### Finding the pressure that gives In2SeS (P6_3mc) a target maximum zone-centre phonon frequency without LO shift

Calculations with PBE+D3(BJ) in GPAW 26.7.0 are used to find out at which pressure the maximum zone-centre phonon frequency without LO shift of In2SeS (P6_3mc) equals 278.45 cm⁻¹, to within 1.00 cm⁻¹. Calculations are possible at 0, 1, 2 and 4 GPa. Settings in between these values are not covered.

A first run is made at 0 GPa. It gives 271.76 cm⁻¹.

Because the first run was made at an extreme setting and came out too low, every remaining choice lies on one side of it. The workflow therefore moves to 1 GPa, and this run returns 277.89 cm⁻¹.

With this result inside the tolerance, the workflow stops, having used two runs in total.